Finding the biaxial strain in the (0001) plane that gives TaWS4 (P-3m1) a chosen strain normal to the plane

The strain normal to the plane of TaWS4 (P-3m1) is to be brought to −0.274 %, within 0.060 %, by choosing the biaxial strain in the (0001) plane. PBE+D3(BJ) calculations in VASP are used. Calculations are available only at -2.4, -1.2, +1.2 and +2.4 %.

A first calculation at −1.2 % yields 0.313 %. The last result was too high. In general, a crystal that is stretched in a plane usually gets thinner across it. This led to +1.2 % as the next setting, with a result of −0.304 %. The result lies within the tolerance. No further runs were needed.